### Biaxial strain in the (100) plane and the volume per atom of K3TaNb2O9 (Cm)

At which biaxial strain in the (100) plane does the volume per atom of K3TaNb2O9 (Cm) come to 13.37 Å³, within 0.04 Å³? I used MACE-MPA-0 calculations in MACE to find out. I can only run the calculation at the following settings: -2, -1, 0, +1 and +2 %.

I started at 0 %, which gives 13.51 Å³. So far the value is too high. Since stretching a crystal usually gives it more volume, I moved to -1 %, which gives 13.35 Å³. The result meets the target of 13.37 Å³ within the tolerance, so the search ends after two runs.